# Finding the right share of Hf replaced by Zr for a target transverse speed of sound of HfN (rock salt)

The question here: at what share of Hf replaced by Zr does the transverse speed of sound of HfN (rock salt) reach 3.5 km/s, within 0.1 km/s? We answer it with PBEsol calculations in the unnamed code. In this set of calculations, runs are possible at 0, 25, 50, 75 and 100 % and nowhere in between.

The first run, at 100 %, gives 4.7 km/s. We started at the edge of the range and landed too high. From here the search can only go one way, so we try 75 %. This gives 4.3 km/s. Drawing a straight line through the last two results, we expect the target at about 25 %. At 25 %, the nearest setting we can use, the result is 3.7 km/s. A linear estimate from the last two points puts the target near 8 %, so we run at 0 %, the closest setting, and get 3.5 km/s. That meets the target, so we stop after four runs.

Here are all of these runs together, in the order in which we did them.

| share replaced (%) | transverse speed of sound (km/s) |
|---|---|
| 100 | 4.7 |
| 75 | 4.3 |
| 25 | 3.7 |
| 0 | 3.5 |